We searched 13 crystals of three elements for one with a density of 7.1 g/cm³, to within 0.1 g/cm³. Candidates were calculated one after the other with LDA in CP2K 2026.2.

We list below the mean atomic mass of all candidates, which is known beforehand.

| candidate | mean atomic mass (u) |
|---|---|
| GaMoAs (I4mm) | 80 |
| MgZnSe2 (R-3m) | 62 |
| ScSbSe3 (Pnma) | 81 |
| ZnCdTe2 (Pmc2_1) | 108 |
| Ti5CN4 (C2/m) | 31 |
| Sc4InN5 (Immm) | 36 |
| ScInTe3 (P3m1) | 109 |
| BiSbSe3 (Pnma) | 114 |
| Al3Sb2N (P3m1) | 56 |
| ZrHgS3 (R-3c) | 78 |
| ZnCd2Se3 (Imm2) | 88 |
| Al8CoNi3 (C2/m) | 38 |
| Al3BiO6 (C2) | 39 |

Earlier results for crystals of three elements show that those with a higher mean atomic mass mostly have a higher density. We use this to guide the choice of candidates.

The first candidate is Al3Sb2N, whose density comes out as 4.3 g/cm³.

Since the result is too low, we moved to a higher mean atomic mass and calculated ScInTe3 (109 u), obtaining 5.5 g/cm³.

The result falls short of the target, which points to a crystal with a higher mean atomic mass. For BiSbSe3, with 114 u, the value is 7.1 g/cm³.

This crystal satisfies the target of 7.1 g/cm³, which ends the search.